Runs with LDA in SIESTA are used to find the share of Ni replaced by Ti at which Al3NiPt (P3m1) reaches a density of 6.549 g/cm³. A deviation of up to 0.070 g/cm³ is accepted. Runs are possible only at 0, 33.3, 66.7 and 100 %.

At 100 %, the first run yields 6.430 g/cm³.

The first run sat at the edge of the available settings. Its value came out too low. All remaining candidates lie on one side, and 66.7 % is next. It yields 6.765 g/cm³.

The search ends without a match. Settings 66.7 % and 100 % are neighbours, and 6.549 g/cm³ falls between their results. Neither lies within the tolerance. Closest is 100 %, which gives 6.430 g/cm³. Interpolating between the two results gives about 88 %.